## Target mean nearest-neighbour distance: a search among crystals of space group Cmmm that contain silicon

Which of 9 crystals of space group Cmmm that contain silicon has a mean nearest-neighbour distance of 2.5657 Å, within 0.0100 Å? The mean nearest-neighbour distance is calculated for one candidate at a time, with PET-OMat-S in UPET 0.3.1.

The table lists the mean atomic mass of all candidates, known beforehand.

| candidate | mean atomic mass (u) |
|---|---|
| TiNi2IrSi8 | 49 |
| ZrHf7Si8 | 98 |
| Co2NiRuSi8 | 42 |
| FeSiGe | 52 |
| RuSiS4 | 43 |
| NbWSi4 | 65 |
| SiTeO4 | 37 |
| Co3Si2Ge | 51 |
| Co3NiSi8 | 38 |

Guide for this search: among crystals of space group Cmmm that contain silicon, those with a higher mean atomic mass mostly have a larger mean nearest-neighbour distance. This comes from earlier results.

The search starts with Co3Si2Ge, which gives 2.4027 Å. Too low. So the next pick has a higher mean atomic mass. FeSiGe, with 52 u, gives 2.4585 Å. The value is too low, so the search moves to a higher mean atomic mass. NbWSi4 has 65 u, and its result is 2.6588 Å. End of search. The mean atomic mass of the wanted crystal should be between 52 u and 65 u. That estimate rests on the results and on the search rule. No untried candidate falls in this range. The closest result came from NbWSi4: 2.6588 Å. Total: three runs.